### Search over biaxial strain in the (10-10) plane for a target volume per atom in AlBAsN (R3m)

The aim here is to find the biaxial strain in the (10-10) plane at which AlBAsN (R3m) has a volume per atom of 12.83 Å³, within 0.02 Å³. The volume per atom was calculated with PET-OMAD-S in UPET 0.3.1. The setting can take only the values 0, +0.8, +1.6 and +2.4 %, and no other values were available for the calculations.

We started at 0 %, which gives 12.36 Å³. Our value is too low. We know that stretching a crystal usually gives it more volume, so the next setting to try is +0.8 %, and it yields 12.51 Å³. The linear estimate based on the last two runs is about +2.51 %. At +2.4 %, the nearest setting available, the result is 12.83 Å³. This is within the tolerance of the target, and the search ends here.